We searched 13 crystals of two elements for a degree of spin polarisation near the Fermi level of 21 % within 3 %, running RPBE in SIESTA 5.4.2 on one candidate at a time. The structures had been relaxed beforehand with PBEsol.

The mean atomic mass was already known for each candidate and is listed below.

| candidate | structure | mean atomic mass (u) |
|---|---|---|
| MnNi | CsCl type | 57 |
| VO2 | P4_2/mnm | 28 |
| CoCu5 | P2/m | 63 |
| Mn2Sb | P4/nmm | 77 |
| Fe2Ni | P-3m1 | 57 |
| Ni4Pt | C2/m | 86 |
| TaMn | Cmmm | 118 |
| FeRh | CsCl type | 79 |
| FeCo | Cmmm | 57 |
| CrN | rock salt | 33 |
| VO2 | rutile | 28 |
| CoIr | C2/m | 126 |
| Fe2Co | Fmmm | 57 |

For crystals of two elements, a higher mean atomic mass had mostly come with a lower degree of spin polarisation near the Fermi level in earlier results, so the search followed that trend. We started with VO2 (P4_2/mnm), which gave 99 %. Too high: the next choice was TaMn, whose mean atomic mass was higher at 118 u. The result was 36 %. Since the result was too high, we chose CoIr, with a higher mean atomic mass of 126 u. It gave 12 %. The results from three runs and the search rule narrowed the mean atomic mass of the wanted crystal to between 118 u and 126 u. No untried candidate fell inside those bounds, so the search ended without a find. The closest value obtained was 12 %, for CoIr.